Finding the pressure that gives In4BrCl3 (P4/mmm) the wanted mean nearest-neighbour distance

At what pressure does the mean nearest-neighbour distance of In4BrCl3 (P4/mmm) come to 3.19 Å, within 0.01 Å? This is settled by calculations with SIESTA using optB88-vdW. Because runs can be performed only at 0, 1.5, 3 and 4.5 GPa, the discussion that follows is confined to these settings.

A calculation at 0 GPa provides the starting value of 3.32 Å. The result so far was too high, and since pressure usually brings the atoms closer together, the next run used 1.5 GPa, which gave 3.26 Å. Drawing a straight line through the last two points suggests roughly 3.2 GPa, so the run is made at the nearest setting, 3 GPa, which yields 3.22 Å. Linear estimation from the two most recent results places the target near 4.1 GPa. The closest setting on offer is 4.5 GPa, where the result is 3.19 Å. As this result falls within the tolerance around the target of 3.19 Å, the search stopped at this point.